Search across crystals that contain platinum for a given transverse speed of sound

Among 12 crystals that contain platinum, we look for one whose transverse speed of sound lies within 0.02 km/s of 1.81 km/s. The calculations use LAMMPS at the EAM level, one candidate at a time. The candidates, with their known values of mean atomic mass, are as follows.

| candidate | structure | mean atomic mass (u) |
|---|---|---|
| CoCuPt2 | R3m | 128 |
| Pt5Mo | P-62m | 179 |
| PdPt3 | R-3m | 173 |
| Fe3Pt | Cu3Au type | 91 |
| AgPt | P4/mmm | 151 |
| FeCoPdPt | Pmmm | 104 |
| TiPt3 | Cu3Au type | 158 |
| Fe2CoNi4Pt | Pmmm | 75 |
| Fe2CoPt | Pmmm | 91 |
| FePd6Pt | Cmcm | 111 |
| CoPt | R-3m | 127 |
| Fe7Pd6Pt | P4/mmm | 87 |

The choice of candidate is guided by earlier results for crystals that contain platinum: in these, the mean atomic mass and transverse speed of sound mostly move in opposite directions, so a higher mean atomic mass points to a lower transverse speed of sound. The search starts with Pt5Mo. Its transverse speed of sound comes out at 1.60 km/s. As the value falls short of the target, a crystal with a lower mean atomic mass is chosen next. This is AgPt, at 151 u, and the result is 1.80 km/s. As this falls within the tolerance, the search ends with this crystal after two runs.